Which crystal should we pick? The candidates are 8 crystals of three elements. The goal is an effective electron mass of 0.079 mₑ, within 0.006 mₑ. We compute the effective electron mass of each candidate separately, with PBE+D3 in SIESTA 5.4.2. All structures had already been relaxed with PBE. The calculations here used those structures.

We already know the band gap of every candidate from earlier calculations. Here they are.

| candidate | structure | band gap (eV) |
|---|---|---|
| AlIn5P6 | P31m | 0.977 |
| MgZn5O6 | Cm | 1.254 |
| AlInO3 | R3c | 2.260 |
| Al5As4P | R3m | 1.473 |
| Mg3B2S6 | Pnnm | 1.737 |
| Si3SnO8 | Imm2 | 2.861 |
| Al5InP6 | P31m | 1.866 |
| AlGa4P5 | I-4 | 1.673 |

For crystals of three elements, past results show a trend. When the band gap is larger, the effective electron mass is mostly larger as well. We let this guide the search. We begin with AlInO3. Its calculated effective electron mass is 0.272 mₑ. Since the value exceeds the target, the next candidate should have a smaller band gap. This is Mg3B2S6, at 1.737 eV, which yields 0.698 mₑ. The result for Mg3B2S6 moved away from the target. This goes against the rule of thumb. So the band gap is not all that counts. We carry on. Since the value exceeds the target, the next candidate should have a smaller band gap. This is AlIn5P6, at 0.977 eV, which yields 0.079 mₑ. We have found the crystal we were looking for. The search is over.